Using PBEsol in GPAW 26.7.0, I searched for the pressure at which In2AsP (P-4m2) has a lattice parameter a of 4.209 Å, within 0.002 Å. The answer has to come from runs at 0, 0.5, 1 and 2 GPa, as I cannot run at any other setting.

At 0 GPa, the first run gives 4.226 Å. So far the value is too high. Since pressure usually shortens the lattice parameters, I moved to 0.5 GPa, which gives 4.215 Å.

Drawing a straight line through the last two points puts the target at about 0.77 GPa. At 1 GPa, the closest available setting, the result is 4.204 Å. I stopped without a setting that matches. The target, 4.209 Å, falls between the results at 0.5 GPa and 1 GPa, which are adjacent, and neither is close enough. The nearest result belongs to 1 GPa and is 4.204 Å. Joining the two results by a straight line, I estimate that 4.209 Å would be reached at about 0.77 GPa.